This section describes a search among 14 crystals of space group R3m for a volume per atom of 30.02 Å³, within a tolerance of 0.80 Å³. Each candidate was calculated in turn with PBE as implemented in VASP. The following table gives the known mean atomic mass of each candidate.

```
candidate     mean atomic mass (u)
HoErAl5Co                       66
Mn20Ni3C6                       46
ZrRuSnPbO6                      61
RuPbO3                          71
Al3Ga4As4N3                     50
Ti2Cr2MoN5                      37
Al2Ga3Sb5                       87
PbSnS3                          84
MgPb4Te2Se3                    135
Hg2AsF                         124
Ni4PbP10                        50
Al3InAs4                        62
AlGaIn2SbAs3                    84
GaIn3As2N2                      74
```

Among crystals of space group R3m, a higher mean atomic mass mostly goes with a larger volume per atom, according to earlier results. This guides which candidate to try next.

The first candidate is Al3Ga4As4N3, whose volume per atom comes out as 17.97 Å³. This is too low, so the next candidate should have a higher mean atomic mass. We chose Al2Ga3Sb5, with a mean atomic mass of 87 u, which gives 30.12 Å³. The search is complete: this is the crystal being looked for.